The target is a band gap of 0.52 eV for HfSe2 (CdI2 type), with a tolerance of 0.02 eV. The setting to be varied is the pressure. All runs use r2SCAN+D3(BJ) in VASP. Calculations are available only at the following settings: 0, 1, 2, 3 and 4 GPa.

The search starts at 0 GPa, which gives 0.82 eV. The value from the first run is too high. That run used the outermost setting, so nothing lies further in that direction. We therefore turn to 2 GPa, and obtain 0.53 eV. This is within the tolerance. No further run is needed.